Biaxial strain in the (0001) plane required for a target volume per atom of AlNi (R-3m)

The biaxial strain in the (0001) plane is sought at which AlNi (R-3m) has a volume per atom of 12.98 Å³ within 0.04 Å³. Each run is a PBEsol calculation in Quantum ESPRESSO. Runs can be performed at 0, +1.5, +3 and +4.5 % and at no other setting.

The first run, at 0 %, gives 12.18 Å³. Because stretching a crystal usually gives it more volume, a value that is too low calls for a move to +3 %. That setting gives 12.73 Å³. A straight line through the last two runs reaches the target at about +4.4 %. The nearest available setting, +4.5 %, gives 12.99 Å³. The target 12.98 Å³ is met within the tolerance, which ends the search after three runs.